**Finding the strain along [001] under uniaxial stress that gives NiCuPd2Sn4 (C2/m) a desired transverse strain**

Using the unnamed code with HSE06, we looked for the strain along [001] under uniaxial stress at which NiCuPd2Sn4 (C2/m) attains a transverse strain of 0.51 %, accepting results within 0.10 %. Runs are available at -2.4, -1.2, +1.2 and +2.4 % and at no other settings.

Beginning at −2.4 %, we find 1.02 %. The value so far is too high. Since a crystal that is stretched in one direction usually shrinks across it, the next run moved to +1.2 %, which gave −0.49 %. A straight line through the last two runs reaches the target at about −1.2 %. The nearest available setting is −1.2 %, which gives 0.50 %. This meets the target of 0.51 % within the tolerance, which concludes the search.